There are 9 crystals of two elements to choose from. The aim is a band gap of 1.21 eV, within 0.10 eV. Candidates are calculated one after the other with HSE12s in VASP. The crystal structures had been relaxed beforehand with HSE06+D3.

Each candidate is listed with its mean atomic mass, which is known beforehand.

```
candidate	structure	mean atomic mass (u)
SiSe2	CdI2 type	62.01
GeSe2	P2_1/c	76.86
SO2	Aea2	21.35
SnS2	R-3m	60.94
GeS2	P2_1/c	45.58
SiS2	CdI2 type	30.74
Ga2Se5	C2/m	76.33
InSe	P-6m2	96.90
SbSe2	C2/m	93.23
```

Earlier results for crystals of two elements show a pattern. Those with a higher mean atomic mass mostly have a smaller band gap. This guides the choice of candidates.

The search starts with SiS2, which gives 2.23 eV. This is too high. The next candidate should have a higher mean atomic mass. We take GeS2, with a mean atomic mass of 45.58 u. It gives 3.75 eV. Against expectation, GeS2 moved away from the target. The mean atomic mass is a useful guide, but not a complete one. We proceed. Since the value exceeds the target, the search moves to a higher mean atomic mass. InSe, at 96.90 u, gives 1.27 eV. The search is complete after three runs. This is the crystal sought.